Search over pressure for a chosen lattice parameter a of Ta2O5 (C2/c)

I want the pressure at which Ta2O5 (C2/c) has a lattice parameter a of 12.641 Å, to within 0.009 Å. The runs are r2SCAN calculations in the unnamed plane-wave code. My calculations are restricted to 0, 3, 6 and 9 GPa, so the answer has to come from those runs.

The first setting I try is 0 GPa. Result: 12.820 Å. The last result is too high, and pressure usually shortens the lattice parameters. I therefore chose 6 GPa as the next setting. Result: 12.700 Å. A straight line through the last two runs reaches the target at about 8.9 GPa. The nearest available setting is 9 GPa, which gives 12.646 Å. Close enough to 12.641 Å. I stop the search after three runs.

Table of all runs so far, in the order made:

```
pressure (GPa)   a (Å)
0               12.820
6               12.700
9               12.646
```